The search concerns ThFe2 (cubic Laves): which pressure gives a density of states near the Fermi level of 1.05 states/eV per atom, within 0.01 states/eV per atom? It is carried out with r2SCAN in the unnamed code. Runs are restricted to the settings 0, 3, 6, 9 and 12 GPa.

First, 0 GPa is tried, giving 1.16 states/eV per atom. An extreme setting was used first and produced a result above the target. Only one side of the range is left to search. 3 GPa gave 1.11 states/eV per atom. A straight line through the two latest results meets the target at about 6.6 GPa. The setting 6 GPa is taken as nearest and gives 1.07 states/eV per atom.

Not far enough yet. Continuing in the same direction, the run at 12 GPa gives 1.03 states/eV per atom. A linear estimate from the last two runs puts the target near 9.0 GPa. The closest setting available is 9 GPa, which gives 1.05 states/eV per atom. The target of 1.05 states/eV per atom is met within the tolerance. The search is complete after five runs.